# Tuning the density of states near the Fermi level of Ta2Nb2Si3Ge (Pm) by biaxial strain in the (001) plane

Calculations with PBEsol in GPAW serve to establish the biaxial strain in the (001) plane at which Ta2Nb2Si3Ge (Pm) attains a density of states near the Fermi level of 0.417 states/eV per atom, within 0.004 states/eV per atom. The available runs are restricted to the settings -1.5, -0.75, 0, +0.75 and +1.5 %.

At 0 %, the first run yields 0.398 states/eV per atom. The result lies below the target. To establish the direction, a second calculation is carried out at -0.75 %, which yields 0.379 states/eV per atom. From the last two runs, a linear estimate puts the target at approximately +0.75 %. The next run is therefore at +0.75 %, the nearest setting available, and gives 0.415 states/eV per atom. This lies within the tolerance, and the search is complete after three runs.